Searching crystals of four elements for a chosen effective hole mass

Among 12 crystals of four elements, we look for one with an effective hole mass of 0.328 mₑ, within 0.060 mₑ. We calculate candidates one by one with PBEsol+D3 in SIESTA. The next table collects the band gap for each candidate, as found in earlier calculations.

| candidate | band gap (eV) |
|---|---|
| Al3InHg2Te8 (C2) | 0.92 |
| Cs3KNa4Se4 (P-43m) | 1.60 |
| BaSrCd4P4 (C2/m) | 0.93 |
| CaCdC2O6 (R-3) | 3.62 |
| Al2AgAuS4 (I-4) | 1.55 |
| MgCdGe2P4 (I-4) | 1.39 |
| Li2CdSnS4 (I-42m) | 1.89 |
| ZnCd3SeS3 (R3m) | 1.26 |
| Mg2HgTe2Se (I-4m2) | 1.00 |
| AlTlAsP (R3m) | 0.30 |
| SiBPN4 (R3) | 3.96 |
| Zn3CdSe2S2 (Cmm2) | 1.46 |

For crystals of four elements, earlier results link a larger band gap to a larger effective hole mass in most cases. We let this steer the search. First we calculate Mg2HgTe2Se, which gives an effective hole mass of 0.259 mₑ. That is too low, so we turn to a crystal with a larger band gap: ZnCd3SeS3, with 1.26 eV. It gives 0.302 mₑ. This crystal meets the requirement, and we end the search.